To find the biaxial strain in the (001) plane at which BeFeNi2 (P4/mmm) has a Fermi velocity of 3.894 ×10⁵ m/s (within 0.010 ×10⁵ m/s), I did a series of PBEsol runs with FLEUR. For the geometries, I used structures that had been relaxed with PBE beforehand. I should mention that I'm limited to 0, +0.75, +1.5 and +2.25 %, and runs at any other setting aren't possible.

A first calculation at 0 % came out at 4.156 ×10⁵ m/s.
The first run used a setting at one end of the range, and its result was too high. That leaves only the settings on one side, so I tried +1.5 % next, which gave 3.992 ×10⁵ m/s.
Going by a straight line through the two most recent runs, the target should lie near +2.40 %. I used the nearest available setting, +2.25 %, which gave 3.892 ×10⁵ m/s.
That falls within the tolerance, so no further runs were needed.